**Screening indium-doped crystals for a target substitution energy**

We search 15 indium-doped crystals for a substitution energy of 0.720 eV, allowing 0.100 eV. The candidates are calculated one after another with PET-OMat-S, using UPET. The change in volume per atom of the candidates, from earlier calculations, is as follows.

```
candidate   crystal structure                                                              defect  change in volume (%)
AgSnSe2                  R-3m                                          In-doped, cell of 28 atoms                  −0.4
Mg2ZnO3                  Immm                                          In-doped, cell of 30 atoms                   4.5
GaAl3N4                  P3m1                                          In-doped, cell of 32 atoms                   2.2
Cu2ZnSnSe4              I-42m                                          In-doped, cell of 32 atoms                  −0.3
ScS                 rock salt                                          In-doped, cell of 54 atoms                   1.8
Li2MgBi                P4/mmm                                          In-doped, cell of 32 atoms                  −0.6
ZnCdTeSe                  R3m                                          In-doped, cell of 28 atoms                   2.4
SiGe2Sn                  P3m1                                          In-doped, cell of 32 atoms                  −0.2
ZrZn2             cubic Laves                                          In-doped, cell of 24 atoms                   2.0
Mg3ZnO4                 Pm-3m                                          In-doped, cell of 32 atoms                   4.4
Cu2SiS3                    Cc                                          In-doped, cell of 36 atoms                   2.4
ScZnAlO4                  R3m  In-doped, −3% biaxial strain in the (0001) plane, cell of 28 atoms                   2.1
CdS                    I4/mmm   In-doped, +3% biaxial strain in the (001) plane, cell of 32 atoms                   0.0
Si4GeSn                    Cm                                          In-doped, cell of 36 atoms                   1.6
AlFe3                   Fm-3m                                          In-doped, cell of 32 atoms                   2.2
```

Earlier results for indium-doped crystals show that those with a larger change in volume per atom mostly have a higher substitution energy. This guides the choice. We begin with In-doped SiGe2Sn. Its substitution energy comes out as 0.327 eV. Too low. A larger change in volume per atom should help, so the next candidate is In-doped Si4GeSn, with a change in volume per atom of 1.6 %. It gives 0.755 eV. The search is therefore complete after two runs, and this crystal is the answer.